### Among crystals of three elements: which crystal has the band gap we need

Our candidates are 10 crystals of three elements. The goal is a band gap of 7.001 eV, within 0.400 eV. Each calculation uses G0W0@PBE in ABINIT and covers one crystal. The crystal structures were relaxed beforehand with a different method, PBEsol.

Here is the mean atomic mass of each candidate. These values are already known.

| candidate | structure | mean atomic mass (u) |
|---|---|---|
| BPO4 | I-4 | 17.6 |
| ScNbO4 | P-4m2 | 33.6 |
| CuAuO | Cmme | 92.2 |
| CsPbCl3 | cubic perovskite | 89.3 |
| BAsO4 | I-4 | 25.0 |
| Ba3Te2Se | P-6m2 | 124.4 |
| CaHF | half-Heusler | 20.0 |
| GaAlSb2 | P3m1 | 85.1 |
| BNO4 | I-4 | 14.8 |
| Mg2SO | P4/mmm | 24.2 |

Earlier results for crystals of three elements show that those with a higher mean atomic mass mostly have a smaller band gap. We use this to guide the choice.

The first candidate is BNO4. Its band gap comes out as 9.528 eV. This is too high, so we go to a crystal with a higher mean atomic mass. That is BAsO4, with 25.0 u. Its result is 7.119 eV. That is close enough to 7.001 eV. This crystal is the one we wanted.